# Matching a required density within crystals that contain iridium

Among 13 crystals that contain iridium, the aim is a density of 19.65 g/cm³ (tolerance 0.50 g/cm³). Candidates are calculated one by one using OFR2 in VASP.

The mean atomic mass of each candidate is already known and listed below.

| candidate | structure | mean atomic mass (u) |
|---|---|---|
| IrMo7 | Pm-3 | 107.98 |
| TiAl5Ir | P4/mmm | 53.57 |
| AlIr7 | Fm-3m | 171.57 |
| IrRu | WC type | 146.64 |
| IrO2 | rutile | 74.74 |
| Hf2Al3Ir | R-3m | 105.02 |
| IrW7 | Pm-3 | 184.89 |
| Fe2Ni2Ir5Si | P4/mmm | 121.83 |
| Ti3Al3Co2IrRu3 | Imm2 | 69.82 |
| Ti7Ir | Pm-3 | 65.91 |
| Ta2IrW | Heusler | 184.49 |
| BaNiIr2 | R3m | 145.12 |
| Ta7Ir | Pm-3 | 182.36 |

Among crystals that contain iridium, previous calculations indicate that those with a higher mean atomic mass tend to have a higher density. The search uses this trend.

The search begins with BaNiIr2. Its calculated density is 10.88 g/cm³. This is too low, so a crystal with a higher mean atomic mass follows: IrW7, with 184.89 u. It gives 19.58 g/cm³. No further candidates need to be examined, since this crystal meets the tolerance.